The density of Co2Ni2Pt (R3m) should reach 12.41 g/cm³ within 0.04 g/cm³. The biaxial strain in the (0001) plane is varied to find the point. Method: PBEsol, program: VASP 6.6.1. Calculations can be done for -1.2, 0, +1.2 and +2.4 % and for no other settings.

Run 1, at 0 %: 12.30 g/cm³.

The value so far is too low. It is known that stretching a crystal usually lowers its density. So the next setting is -1.2 %. It gives 12.50 g/cm³. No setting reaches the target of 12.41 g/cm³. The neighbouring settings -1.2 % and 0 % give results on either side of it. Neither result is within the tolerance. The closer one is -1.2 %, with 12.50 g/cm³. A straight line between the two results reaches the target at about -0.7 %.